Searching crystals that contain calcium for a chosen elastic constant C12

In this example we search 16 crystals that contain calcium for one with an elastic constant C12 of 16 GPa, within 4 GPa. Each candidate's elastic constant C12 is calculated in turn with MACE-MPA-0 in MACE 0.3.16. Earlier calculations provide the following values of the formation energy for the candidates.

```
candidate	formation energy (eV/atom)
Ca8ZnCdO10 (R-3m)	-2.728
CaFe2Se4 (spinel)	-0.504
K2Ca2BiAs (P4mm)	-0.770
CaCoNiAs2 (I-4m2)	-0.615
Ca2TiTaO6 (Fm-3m)	-3.118
CaNbAsO6 (P312)	-2.376
SrCaCu2O4 (P4/mmm)	-1.883
CaTiO3 (cubic perovskite)	-3.231
CaMgNb2P4 (P4/mmm)	-0.584
CaIn2Si2 (P4mm)	0.101
CaCdHg6S8 (P-42m)	-0.411
Ca2HfGeO6 (Fm-3m)	-2.914
Ca2GaAgTe4 (I-42m)	-0.816
BaCaGe2O6 (P4/mmm)	-2.261
Ca4Te3Se (Pm-3m)	-1.744
CaCdAsI (P-6m2)	-0.663
```

Earlier results for crystals that contain calcium show that those with a higher formation energy mostly have a lower elastic constant C12. We use this to guide our choice. Our first calculation is for Ca2HfGeO6, and it gives 99 GPa. Since the value is too high, we look for a higher formation energy. CaCdAsI has -0.663 eV/atom, and its result is 39 GPa. The result is above the target, so the next candidate should have a higher formation energy. We choose CaIn2Si2, with 0.101 eV/atom, and get 19 GPa. This is within the tolerance, so this crystal is the one we were looking for.